The task is to find the share of Cl replaced by Br at which the lattice parameter c of CuCl (wurtzite) reaches 6.3229 Å, within 0.0200 Å. This is determined by calculations with PBE in VASP 6.6.1. Calculations are available only at the following settings: 0, 16.7, 50, 83.3 and 100 %.

At 83.3 %, the calculated value is 6.5917 Å. The value lies above the target. To fix the direction, a further run at 50 % is made. It gives 6.4816 Å. A straight line through the last two runs reaches the target at about 2 %. The nearest available setting is 0 %, which gives 6.3252 Å. This is within the tolerance, and the search ends.